There are 11 films with (10-10) faces to choose from, and the target is a surface energy of 3.08 J/m², within 0.10 J/m². Each candidate gets its own PBE calculation in GPAW 26.7.0. For every candidate, the mean nearest-neighbour distance is known from previous calculations:

```
candidate        crystal structure    film  mean nearest-neighbour distance (Å)
NiPdBi2(10-10)               P-3m1   3.7 Å                                2.695
Cu3AuSn4(10-10)              P-3m1  11.0 Å                                2.627
Sn2PbS3(10-10)               P-3m1  14.5 Å                                2.700
Fe2Si(10-10)                 P-3m1   6.8 Å                                2.368
LiI(10-10)                wurtzite  11.9 Å                                2.721
BaCu(10-10)               P6_3/mmc   3.9 Å                                2.759
HfTi2C3(10-10)               P-3m1   5.5 Å                                2.024
MnBi(10-10)              NiAs type  11.2 Å                                2.816
Nb2C(10-10)              CdI2 type  13.6 Å                                2.165
HgSe(10-10)                 P3_221  12.4 Å                                2.501
CoRh(10-10)                   R-3m   3.8 Å                                2.474
```

Among films with (10-10) faces, a larger mean nearest-neighbour distance has mostly gone together with a lower surface energy in earlier results, and that pattern guides the search. First up is Cu3AuSn4(10-10), with a result of 0.68 J/m². Since the value is below the target, Nb2C(10-10) follows, its mean nearest-neighbour distance of 2.165 Å being smaller. It returns 3.06 J/m². That matches the target of 3.08 J/m², so this crystal is the one sought.